The aim of this search is to find the strain along [1-100] under uniaxial stress at which the volume per atom of MgCd2Se3 (P3m1) reaches 27.80 Å³, within 0.02 Å³. The question is answered with PET-OMAD-S calculations in UPET 0.3.1. Runs can be carried out only at 0, +1.5, +3 and +4.5 %, so the answer has to be found among these settings.

Starting at 0 %, the calculation returns 27.48 Å³.

So far the value is too low. Since stretching a crystal usually gives it more volume, the next setting should lie on the side that corrects this, and +1.5 % was chosen. It gave 27.59 Å³.

The last two runs define a straight line that crosses the target at about +4.4 %. Of the available settings, +4.5 % is closest, and it yields 27.80 Å³.

This result lies close enough to the target, so no further runs are needed.

The following table gathers the runs described above and gives them in the order in which they were done.

| strain (%) | volume per atom (Å³) |
|---|---|
| 0 | 27.48 |
| 1.5 | 27.59 |
| 4.5 | 27.80 |